For Te (P3_221), the share of Te replaced by Se is sought that brings the mean nearest-neighbour distance to 2.5774 Å, within 0.0200 Å, using LDA calculations in CP2K. Calculations are available only at 0, 16.7, 66.7, 83.3 and 100 %.

The first run, at 100 %, gives 2.4600 Å. The opening run, at an extreme setting, gave too low a value. That leaves settings on a single side. Next is 83.3 %, with a result of 2.5031 Å.

The linear estimate from the last two runs is about 55 %. The closest setting available is 66.7 %, which gives 2.5668 Å. This is within the tolerance, so the search ends.